Which of 10 crystals of space group Pmm2 has a band gap of 0.590 eV, within 0.100 eV? Candidates are calculated one at a time with SCAN in VASP. All structures used here had previously been relaxed with r2SCAN. Each candidate is listed below with its known mean atomic mass.

| candidate | mean atomic mass (u) |
|---|---|
| CuIrWMo | 133.89 |
| Al4As3P | 45.46 |
| Co6NiPd | 64.84 |
| Zr3TiO8 | 37.46 |
| Zr2HfTiN4 | 58.10 |
| Zr3TiS8 | 48.17 |
| BaZr2PbO6 | 62.30 |
| Zr3TiSe8 | 79.44 |
| AlIn3SbP3 | 73.27 |
| Ba2SrTi3O9 | 43.32 |

For crystals of space group Pmm2, earlier results indicate that the band gap is mostly smaller when the mean atomic mass is higher. This rule guided the next choice. The search begins with BaZr2PbO6, which gives 3.839 eV. Since the value is too high, the next candidate should have a higher mean atomic mass. CuIrWMo (133.89 u) is chosen and gives 0.000 eV. The result is too low, so a crystal with a lower mean atomic mass is chosen next: Zr3TiSe8, with 79.44 u. It gives 0.632 eV. The search ends here, as this crystal fits the target. In total, three runs were made.